Finding the biaxial strain in the (001) plane that gives NbSiAs (P4/nmm) a chosen basal-plane product of resistivity and mean free path

Calculations with PBEsol in Quantum ESPRESSO are used to find out at which biaxial strain in the (001) plane the basal-plane product of resistivity and mean free path of NbSiAs (P4/nmm) equals 41.7 ×10⁻¹⁶ Ω m², within 0.2 ×10⁻¹⁶ Ω m². Only the following settings are available for runs: -3.6, -2.4, -1.2 and 0 %.

The first run, at -3.6 %, gives 39.2 ×10⁻¹⁶ Ω m².

An initial calculation at the limit of the range gave a value below the target. Only settings in one direction are therefore left, and -2.4 % follows with 41.7 ×10⁻¹⁶ Ω m². Since this is within the tolerance, the search is finished after two runs.